Exercise: finding a target minimum direct gap among crystals of space group C2/m

We search 10 crystals of space group C2/m for a minimum direct gap of 3.0 eV, with a tolerance of 0.1 eV, calculating one candidate at a time with vdW-DF-cx in SIESTA 5.4.2.

The table below lists the mean atomic mass of each candidate, which is already known.

| candidate | mean atomic mass (u) |
|---|---|
| As2Se3 | 77.35 |
| GaInO3 | 46.51 |
| ScInO3 | 41.55 |
| TiO2 | 26.62 |
| InSe | 96.90 |
| GeSnO3 | 47.87 |
| HfSnPb2O6 | 80.76 |
| HfCd2SnO6 | 61.80 |
| WMoS4 | 68.01 |
| Ge2OF2 | 39.85 |

In earlier results for crystals of space group C2/m, crystals with a higher mean atomic mass have usually had a smaller minimum direct gap. The search makes use of this trend.

For HfCd2SnO6, the first candidate, the calculated minimum direct gap is 1.7 eV. The result is below the target, so we move to a crystal with a lower mean atomic mass. We choose TiO2 (26.62 u), which gives 3.0 eV. As this falls within the tolerance, the search ends with this crystal, after two runs in total.